The task is to bring the band gap of MgS (rock salt) to 4.431 eV, within 0.020 eV, by changing the pressure. Each run is a G0W0@PBE calculation in ABINIT. The atomic positions and cells had been relaxed with PBEsol before these runs. The available settings are 0, 5, 10 and 15 GPa. Runs at any other setting are not possible.

The first setting is 0 GPa. It gives 4.307 eV. The first setting lies at the end of the range. Its value is too low. So the search continues on the one side that is left, with 5 GPa. This gives 4.434 eV. That is within the tolerance, so the search stops here.